## Picking one of the crystals of three elements by its band gap

The target was a band gap of 3.249 eV, within 0.100 eV, and the candidates were 11 crystals of three elements. I calculated them one at a time with TASK in GPAW. Before these runs, the structures had already been relaxed with PBEsol.

Here is the mean atomic mass for each candidate, which was known beforehand.

| candidate | mean atomic mass (u) |
|---|---|
| MgZnSe2 (R3m) | 61.9 |
| Y2SeO2 (I4/mmm) | 57.8 |
| Zn2SeS (P3m1) | 60.4 |
| PdTeS (Pca2_1) | 88.7 |
| GaBiO3 (cubic perovskite) | 65.3 |
| Pb3Se2S (P-3m1) | 135.3 |
| MgZnTe2 (R3m) | 86.2 |
| ZrNiSn (half-Heusler) | 89.5 |
| In2SbAs (P3m1) | 106.6 |
| HgZnTe2 (P3m1) | 130.3 |
| YAl7N8 (P3m1) | 24.4 |

Among crystals of three elements, earlier results showed mean atomic mass and band gap mostly moving in opposite directions: a higher mean atomic mass usually meant a smaller band gap. This guided the choice.

First I calculated MgZnTe2. Its band gap was 2.738 eV.

The result fell short, so the next pick was MgZnSe2, which has a lower mean atomic mass (61.9 u). That gave 3.298 eV.

The result was within the tolerance, so the search among the crystals ended here after two runs.